The question here is which pressure brings the volume per atom of GaCu3N (Pm-3m) to 11.84 Å³, within 0.04 Å³. We answer it with PBEsol calculations in VASP. Runs are possible at 0, 2.5, 5, 7.5 and 10 GPa, and at no other settings.

We start at 7.5 GPa and get 11.48 Å³.
The value so far is too low. Since pressure lowers the volume per atom, the next setting to try is 5 GPa, which gives 11.66 Å³.
Drawing a straight line through the last two results puts the target near 2.5 GPa. We take 2.5 GPa, the closest setting on offer, and get 11.85 Å³.
With this result inside the tolerance, the search is complete after three runs.